# Selecting among crystals of four elements by maximum zone-centre phonon frequency without LO shift

Among 11 crystals of four elements, one is sought whose maximum zone-centre phonon frequency without LO shift is 621.67 cm⁻¹, within 20.00 cm⁻¹. Each candidate is calculated in turn, using PET-MAD-S 1.6 in UPET.

For each candidate, the volume per atom is already known from earlier calculations. The following table gives these values.

```
candidate    structure  volume per atom (Å³)
Ta2Nb3CN4           Cm                 10.99
SnPb2TeSe2      I4/mmm                 30.57
Al2Ga3SbAs4        R3m                 24.12
MgScSe2I         I-4m2                 29.57
HfNb2WN4          Pmm2                 10.66
Cs2AuPdF6        Fm-3m                 17.65
KNaGeF6          F-43m                 14.73
InBAsP            P3m1                 19.33
Al2InAsP2         Imm2                 22.95
LaPt2GePb         Pmm2                 21.81
Zr2V2C3N          R-3m                 10.87
```

Earlier results for crystals of four elements show that those with a larger volume per atom mostly have a lower maximum zone-centre phonon frequency without LO shift. This guides the choice.

The first candidate is Cs2AuPdF6. Its maximum zone-centre phonon frequency without LO shift comes out as 427.84 cm⁻¹. This falls short of the target. The next crystal, Ta2Nb3CN4, has a smaller volume per atom of 10.99 Å³. Its result is 666.49 cm⁻¹. This lies above the target. A crystal with a larger volume per atom is tried next: KNaGeF6, at 14.73 Å³. The result is 621.50 cm⁻¹. This crystal fits. Three runs were made in all.